Calculations with PBEsol in CP2K are used to find the pressure at which Au2Bi (cubic Laves) has a density of 15.89 g/cm³, within 0.05 g/cm³. No settings other than 0, 2, 4 and 6 GPa can be used for runs.

At 0 GPa, a value of 15.75 g/cm³ is obtained in the first run. Because pressure raises the density, and the value so far is too low, the search was moved to 4 GPa. A value of 16.23 g/cm³ was found.

From a straight line through the two most recent results, the target is expected near 1.2 GPa. At 2 GPa, the closest available setting, 16.00 g/cm³ is obtained. Between the adjacent settings 0 GPa and 2 GPa the result passes 15.89 g/cm³, but neither run is within the tolerance. The search therefore ends with no setting found. 16.00 g/cm³, for 2 GPa, is the closest value, and a straight line between the two results reaches 15.89 g/cm³ at about 1.1 GPa.

The table below lists every run described above, in the order performed.

| pressure (GPa) | density (g/cm³) |
|---|---|
| 0 | 15.75 |
| 4 | 16.23 |
| 2 | 16.00 |